Calculations with PBEsol in Quantum ESPRESSO are used to determine the biaxial strain in the (100) plane at which AlGaInN3 (Cc) has a mean nearest-neighbour distance of 1.9356 Å, within 0.0010 Å. Because the runs were restricted to -1.2, 0, +1.2 and +2.4 %, intermediate settings are not considered here.

Starting at 0 %, the calculation returns 1.9440 Å. As the result is too high and stretching a crystal usually moves its atoms apart, the search moves to −1.2 %. That run gives 1.9353 Å. This lies within the tolerance, and the search ends.